# Searching crystals that contain aluminium for a given longitudinal speed of sound

Which of these 11 crystals that contain aluminium has a longitudinal speed of sound of 4.9 km/s, within 0.1 km/s? We find out by calculating one candidate after another with PBE in VASP 6.6.1. The table lists the known mean atomic mass of each candidate.

\begin{tabular}{lrr}
\hline
candidate & structure & mean atomic mass (u) \\
\hline
LaAlO3 & R-3c & 43 \\
YAlIn2 & P4/mmm & 86 \\
AlAs & Pa-3 & 51 \\
TiAlIr & P3m1 & 89 \\
AlIn2Cu3O6 & C2/m & 45 \\
HfAl & P4/mmm & 103 \\
Al3Rh2Ru & P-3m1 & 65 \\
TaAlO4 & Cmmm & 45 \\
LuAl3 & Cu3Au type & 64 \\
Al2CuAg & Pmm2 & 56 \\
Sc3AlN4 & P-6m2 & 27 \\
\hline
\end{tabular}

Earlier results on crystals that contain aluminium link the two properties. Where the mean atomic mass is higher, the longitudinal speed of sound is mostly lower, and this guides which candidate to try.

The first crystal calculated is Al3Rh2Ru. Result: 6.7 km/s. Above target. Next is HfAl, with a higher mean atomic mass of 103 u. Result: 4.6 km/s. The last two results, on a straight line, point to a mean atomic mass of about 98 u. TiAlIr is closest with 89 u and gives 4.9 km/s. That settles it. This crystal is the one looked for.